### Searching crystals that contain niobium for a wanted shear modulus

The question is which of 11 crystals that contain niobium has a shear modulus of 88 GPa, within 4 GPa. The shear modulus is calculated for one candidate at a time with PET-MAD-S 1.6 in UPET 0.3.1. Below, the candidates are listed with their formation energy, taken from earlier calculations.

| candidate | structure | formation energy (eV/atom) |
|---|---|---|
| ZrNb3N4 | C2/m | -1.36 |
| TiNbAlC | R3m | -0.71 |
| TaNbSb2 | Imm2 | -0.08 |
| Nb5C2N3 | R-3m | -0.99 |
| Ti2NbGe6 | C222 | -0.37 |
| HfNbCN | P3m1 | -1.25 |
| Zr2HfNb2N5 | Cm | -1.65 |
| Nb5MoN6 | P-31m | -1.06 |
| Ta2Nb2P3N | C2 | -0.91 |
| ZrNbN2 | P-3m1 | -1.55 |
| NbVGa6 | C2/m | -0.28 |

The choice is guided by earlier results for crystals that contain niobium. In these, crystals with a higher formation energy mostly have a lower shear modulus.

The first candidate is Nb5MoN6, and its shear modulus comes out as 208 GPa. The result is above the target. I turn to a crystal with a higher formation energy, TaNbSb2 (-0.08 eV/atom), which gives 54 GPa. A linear estimate from the last two results gives a formation energy of about -0.30 eV/atom. The closest remaining candidate is NbVGa6 (-0.28 eV/atom). Its result is 76 GPa. A straight line through the last two results puts the target at a formation energy of about -0.39 eV/atom. Of those left, Ti2NbGe6 comes nearest (-0.37 eV/atom). It gives 88 GPa. The search is complete after four runs, since this crystal is the one that was looked for.